For InSb (rock salt), the question is which share of In replaced by Ga gives a density of 6.552 g/cm³, with a tolerance of 0.008 g/cm³. The runs use SevenNet-0 in SevenNet. Calculations are available only at 0, 25, 50, 75 and 100 %.

Starting at 50 %, the result is 6.607 g/cm³.

As the value exceeds the target and the direction is not yet known, the next run is at 75 %. It gives 6.556 g/cm³.

The target is reached within the tolerance, and the search finishes here.